## Screening crystals of two elements for a target elastic constant C11

This search targets an elastic constant C11 of 189.21 GPa, within 20.00 GPa, among 15 crystals of two elements. Each candidate is calculated separately with r2SCAN in GPAW.

The candidates and their mean nearest-neighbour distance, as obtained in earlier calculations, are:

| candidate | structure | mean nearest-neighbour distance (Å) |
|---|---|---|
| CoSi | P2_13 | 2.302 |
| HgS | zinc blende | 2.576 |
| MoB2 | P6/mmm | 1.965 |
| Na2Se | Pn-3m | 2.707 |
| NbAs2 | I4/mmm | 2.761 |
| NbSi2 | I4/mmm | 2.683 |
| NbB2 | P6/mmm | 2.008 |
| Cs3Sr | Cu3Au type | 5.172 |
| BAs | zinc blende | 2.072 |
| CaC2 | I4/mmm | 1.694 |
| CuSe | zinc blende | 2.359 |
| LiAu | CsCl type | 2.690 |
| ZnTe | wurtzite | 2.640 |
| Rh2As | antifluorite | 2.476 |
| ZrZn2 | cubic Laves | 2.746 |

Guided by earlier results for crystals of two elements, in which the elastic constant C11 is mostly lower where the mean nearest-neighbour distance is larger, the search proceeds accordingly. Starting with NbB2, we obtain an elastic constant C11 of 609.54 GPa. Too high: the next candidate needs a larger mean nearest-neighbour distance. ZrZn2, at 2.746 Å, yields 193.61 GPa. This is the crystal sought, and the search ends after two runs.